**Screening crystals that contain silver for a chosen maximum lasting d-shell moment**

We are looking for a maximum lasting d-shell moment of 1.8 μB, within 0.1 μB, among 16 crystals that contain silver. The maximum lasting d-shell moment is calculated for one crystal at a time, with PBEsol+DMFT in w2dynamics 1.1.5 on the bands of Quantum ESPRESSO 7.5. The structures used here were relaxed beforehand with r2SCAN. The calculations assume a paramagnet at 600 K. The table below lists the maximum instantaneous d-shell moment of each candidate, known from earlier calculations.

```
candidate          max. instantaneous moment of a d shell (μB)
NbCo2Ag (Heusler)                                         1.75
Al3Ni2Ag (P4/mmm)                                         0.92
Al2NiAg (Heusler)                                         0.92
MnAg2Sn (Heusler)                                         3.87
AgPtMo2 (Pmm2)                                            1.78
Ti3Ag (P6_3/mmc)                                          1.72
In2NiAgAu (P3m1)                                          0.98
TlFeAg2S4 (I-4)                                           3.38
CoCuAgSn (Pmmm)                                           1.45
AgRu (CsCl type)                                          1.70
CoNi3Ag4 (R3m)                                            1.91
CrAg2O2 (P-3m1)                                           3.05
VAg8 (I4/mmm)                                             3.66
Al4Ni3Ag (Cmmm)                                           0.93
AgPd (R-3m)                                               0.61
Al3Co2Ag (P4/mmm)                                         1.32
```

Among crystals that contain silver, a larger maximum instantaneous d-shell moment has mostly gone with a larger maximum lasting d-shell moment in earlier results, which tells us where to look.

As a first try we take Al3Ni2Ag. The calculated maximum lasting d-shell moment is 0.0 μB.

This is too low, so a crystal with a larger maximum instantaneous d-shell moment is chosen next: AgPtMo2, with a maximum instantaneous d-shell moment of 1.78 μB. It gives 0.1 μB.

Since the result is too low, CrAg2O2 comes next. Its maximum instantaneous d-shell moment of 3.05 μB is larger. The calculation gives 2.9 μB.

Since the result exceeds the target, the next candidate has a smaller maximum instantaneous d-shell moment. This is CoNi3Ag4 (1.91 μB), which gives 1.7 μB.

So this crystal is the one we were looking for.